Selecting from point defects in crystals that contain gallium by change in volume per atom

This section identifies which of 10 point defects in crystals that contain gallium has a change in volume per atom of 2.898 %, within 0.200 %. We calculated candidates one by one with PBE+D3(BJ) in CP2K.

We list below the distance to the site's neighbours of each candidate. The values come from earlier calculations.

```
candidate   crystal structure                      defect  mean distance to neighbours (Å)
AlGaInP3                 P3m1  Cd-doped, cell of 36 atoms                           2.5548
GaInSb2                  P3m1                    5.56% Se                           2.7080
GaIn3AsP3                Pmm2                    8.33% Cd                           2.5574
Al3Ga3P2N4                 Cm                     16.7% C                           1.9556
Ga4SbAs3                P-43m                     8.33% S                           2.4951
GaIn5As6                   Pm                    16.7% Se                           2.7472
Ga3SbAs2                I-4m2  Zn-doped, cell of 30 atoms                           2.4696
GaInTeSe                  R3m                    11.1% Si                           2.6440
Ga4BiSb3                P-4m2  Si-doped, cell of 32 atoms                           2.6867
Al2GaSb3                 P3m1   P-doped, cell of 24 atoms                           2.4486
```

For point defects in crystals that contain gallium, earlier results show that the change in volume per atom is mostly larger where the distance to the site's neighbours is larger. The search made use of this. For Si-doped Ga4BiSb3, the first candidate, the change in volume per atom is 0.275 %. To raise the result, we chose GaIn5As6 with 16.7% Se, whose distance to the site's neighbours is larger (2.7472 Å). This gives 2.816 %. This crystal meets the target of 2.898 %, and the search ends.